The aim was a density of 8.83 g/cm³ for Co3Ni4Cu3 (P3m1), within 0.02 g/cm³, by adjusting the biaxial strain in the (0001) plane. All runs were EAM calculations in LAMMPS. Bear in mind that the only settings available for runs are -3, -2, -1 and 0 %.

At -1 %, the starting point, the result was 8.96 g/cm³.

So far the value had come out too high. As stretching a crystal usually lowers its density, the sensible next step was 0 %, and that run gave 8.83 g/cm³. That falls within the tolerance, so no further runs were needed.